Searching among crystals that contain gallium for a chosen band gap

Which of 11 crystals that contain gallium has a band gap of 3.4 eV, to within 0.1 eV? To find out, the band gap is calculated for one candidate at a time with SCAN in VASP 6.6.1. The structures used here come from an earlier relaxation with PBE, a different method from the one used for the values. The candidates and their known values of mean atomic mass are these:

```
candidate   structure  mean atomic mass (u)
Ga2O3            R-3c                 37.49
Ga6InSb7          R3m                 98.96
Ga4In3As7         R3m                 81.99
Al5Ga3Au4       P-42m                 94.33
GaInAsP           R3m                 72.61
V3Ga         P6_3/mmc                 55.64
MgAlGaO4          R3m                 26.43
YGaN2          Pmc2_1                 46.66
GaAl3As4          R3m                 56.29
Sc2GaIn3N6       P4mm                 49.01
Zn3GaInO6         R3m                 43.33
```

The choice is guided by what earlier results show for crystals that contain gallium: those with a higher mean atomic mass mostly have a smaller band gap.

For V3Ga, the first crystal calculated, the band gap is 0.0 eV. Too low, so we turn to a lower mean atomic mass, choosing MgAlGaO4 (26.43 u), which gives 3.3 eV. This is the crystal being sought, so the search ends here.